Find which of 13 crystals of three elements has a volume per atom within 0.400 Å³ of 10.777 Å³. Each candidate is calculated in turn, using CHGNet 0.3.0 in the chgnet package. Each candidate's mean atomic mass is already available and is listed here.

| candidate | structure | mean atomic mass (u) |
|---|---|---|
| VInO3 | R3c | 42.8 |
| Ni4SiGe3 | Pm | 60.1 |
| BaRuO3 | cubic perovskite | 57.3 |
| V2WN3 | P3 | 54.6 |
| LaCoSi | P4/nmm | 75.3 |
| TaCrC2 | P-6m2 | 64.2 |
| MgFe2O4 | spinel | 28.6 |
| LiGa2Pd | Heusler | 63.2 |
| Fe2Co3Ni3 | Pmmm | 58.1 |
| GaMo4S8 | F-43m | 54.6 |
| InB3As4 | P-43m | 55.9 |
| LiGaTe2 | I-42d | 83.0 |
| SrHfO3 | Imma | 62.8 |

In earlier results for crystals of three elements, the mean atomic mass and volume per atom mostly rise together, a higher mean atomic mass going with a larger volume per atom. This shapes the choice. Candidate 1 is GaMo4S8, with a volume per atom of 18.230 Å³. Since the value exceeds the target, we choose a lower mean atomic mass: VInO3 (42.8 u), which gives 11.883 Å³. Too high, so MgFe2O4 is tried next, with its lower mean atomic mass of 28.6 u. Result: 11.150 Å³. This is the crystal we were looking for, so the search ends here.